The target is a mean nearest-neighbour distance of 2.57 Å, within 0.01 Å, among 13 crystals that contain molybdenum. Calculations with rev-vdW-DF2 in VASP 6.6.1 were done for one candidate at a time.

The following table lists the known mean atomic mass of each candidate.

```
candidate     structure  mean atomic mass (u)
MoSnSe4           P-3m1                  88.4
W2MoSi6            C222                  70.2
TaMoTe4              Pm                 131.2
WMo3Te8            Pmm2                 124.4
WMo3Te6Se2         Pmm2                 116.3
TaReMo2S8          Pmm2                  68.0
Mo4Te3Se3S2          Pm                  89.0
Mo4Te7S              Pm                 109.1
HfMoTe2S2          P3m1                  99.0
NbW2Mo3Se6S6      P-62m                  78.6
MoTeS              P3m1                  85.2
TiMo3Se8          P-6m2                  80.6
MoSnSe2S2          P2/m                  72.8
```

Previous results indicate that, for crystals that contain molybdenum, those with a higher mean atomic mass tend to have a larger mean nearest-neighbour distance as well. I used this to select the candidates.

1. For the first candidate, WMo3Te8, the mean nearest-neighbour distance is 2.73 Å.
2. Since the result is too high, I moved to Mo4Te3Se3S2, whose mean atomic mass is lower at 89.0 u, and this gives 2.57 Å.

The result is within the tolerance of the target, which means this is the crystal being looked for. The search took two runs.